Among 11 films with (110) faces, we want one whose electron affinity comes to 4.502 eV, within 0.100 eV. Calculations run one candidate at a time with r2SCAN in VASP 6.6.1. From earlier calculations, the band gap is already known for every candidate:

\begin{tabular}{lrrr}
\hline
candidate & crystal structure & film & band gap (eV) \\
\hline
ZnSe(110) & zinc blende & 8.0 Å & 2.4 \\
AlAs(110) & zinc blende & 4.0 Å & 2.3 \\
Rb2SiF6(110) & Fm-3m & 12.2 Å & 7.7 \\
GaAs(110) & zinc blende & 4.0 Å & 1.9 \\
RbKIBr(110) & P4/mmm & 13.8 Å & 4.7 \\
AgGaS2(110) & I-42d & 10.0 Å & 2.1 \\
Cs3AlF6(110) & Fm-3m & 9.8 Å & 5.7 \\
KCl(110) & CsCl type & 13.2 Å & 5.1 \\
ZnO(110) & P4\_2/mnm & 9.8 Å & 1.5 \\
SrS(110) & rock salt & 4.2 Å & 3.2 \\
SnS2(110) & I-42d & 11.7 Å & 1.9 \\
\hline
\end{tabular}

Past results for films with (110) faces point the way: a larger band gap has mostly come with a smaller electron affinity, and the choice follows from that.

1. The search begins with ZnSe(110). Its electron affinity is 3.559 eV.
2. That is too low, so a crystal with a smaller band gap is next: ZnO(110), whose band gap is 1.5 eV. It gives 4.476 eV.

This crystal meets the requirement, which finishes the search after two runs.